## Searching crystals that contain sulfur for a wanted band gap

Among 10 crystals that contain sulfur, which one reaches a band gap of 0.514 eV, to within 0.060 eV? Candidates are calculated one by one with WC in GPAW. Structural relaxation was done beforehand with HSE06. The mean atomic mass of each candidate is already known and is listed below.

| candidate | structure | mean atomic mass (u) |
|---|---|---|
| ZrSiS4 | I4_1/amd | 41.26 |
| Cd4TeSeS2 | Cm | 90.04 |
| Pb2SeS | R-3m | 131.36 |
| ScAgS2 | I-42d | 54.24 |
| Pb8Te3SeS4 | Pm | 140.48 |
| Mg6SeS5 | P-62m | 32.09 |
| CdSn5S6 | C2/m | 74.86 |
| Pb2TeS | R-3m | 143.51 |
| Cd4SeS3 | Cm | 78.10 |
| Pb4TeSeS2 | P2/m | 137.44 |

Among crystals that contain sulfur, the mean atomic mass and the band gap have mostly moved in opposite directions in earlier results: where the mean atomic mass is higher, the band gap is usually smaller. The search uses this as a guide.

1. I start with Mg6SeS5, which gives 3.191 eV.
2. That is too high, so the next candidate should have a higher mean atomic mass: Pb2TeS, with 143.51 u. It gives 0.507 eV.

So this is the crystal that fits the target of 0.514 eV. The search ends after two runs.